The aim of this series is to determine at which strain along [0001] under uniaxial stress the uniaxial stress of Si3Ge2Sn (P3m1) reaches 0.6 GPa, within 0.1 GPa. Calculations with GFN1-xTB in tblite 0.8.0 are used to answer this. Calculations can be carried out only at the following settings: -1, -0.5, +0.5 and +1 %.

The initial run was made at -1 % and produced -1.2 GPa. It is established that more stretching needs more tensile stress. Given that the value so far is too low, the next setting to examine is -0.5 %, and its result is -0.6 GPa. A linear estimate from the last two results places the target at about +0.50 %. The run was made at +0.5 %, the closest setting available, and yielded 0.6 GPa. This lies within the tolerance of the target, and the search is concluded after three runs.